### Reaching a target mean nearest-neighbour distance in SiC (R3m) by adjusting the biaxial strain in the (11-20) plane

We seek the biaxial strain in the (11-20) plane at which SiC (R3m) has a mean nearest-neighbour distance of 1.882 Å, to within 0.001 Å. The answer comes from LDA calculations run in VASP 6.6.1. The accessible settings are limited to 0, +0.5, +1 and +1.5 %.

Starting at +1.5 %, the calculation returns 1.887 Å. Because stretching a crystal usually moves its atoms apart, the search can respond to a value that is too high in a definite way. It continues with +1 %. That run gives 1.884 Å. Drawing a straight line through the two latest points places the target near +0.67 %. The run is made at +0.5 %, the nearest available setting, and gives 1.881 Å. At +0.5 %, the value of 1.881 Å lies close enough to 1.882 Å. The search is complete after three runs.